## Searching among crystals that contain cadmium for a target band gap

The question in this section is which of 13 crystals that contain cadmium has a band gap of 2.732 eV, to within 0.100 eV. The band gap was calculated one candidate at a time with r2SCAN in GPAW 26.7.0.

The mean atomic mass of each candidate is already known and is listed in the table below.

```
candidate,mean atomic mass (u)
Mg5CdO6 (Cm),27.5
ZnCd2Br4F2 (I4/mmm),72.0
Zn4CdS5 (P3m1),53.4
Cd3Te2Se (C2/m),111.9
Mg3ZnBe2Cd2S8 (P2),39.9
Cd2Ge2Te2SeS (Pmm2),92.0
Cd2Cu4Si2Te7Se (P1),94.2
Cd2Pb3Te4Se (Cm),143.6
Cd6Te4SeS (Cm),108.0
MgCdSeS (Pmm2),61.9
CdCO3 (R-3c),34.5
CdS (zinc blende),72.2
Cd3SiO (Imma),76.3
```

Earlier results for crystals that contain cadmium show that those with a higher mean atomic mass mostly have a smaller band gap, and this was used to guide the choice of candidates.

The first candidate is Cd2Pb3Te4Se, and its band gap comes out as 0.278 eV. Since the result is too low, I moved to Cd3SiO, whose mean atomic mass is lower at 76.3 u, and this gives 0.000 eV. For Cd3SiO the value went the wrong way, which shows that the mean atomic mass does not decide everything. The search carries on from here. Since the result is too low, I moved to Mg5CdO6, whose mean atomic mass is lower at 27.5 u, and this gives 2.689 eV. This is within the tolerance, so this crystal is the one that was being looked for.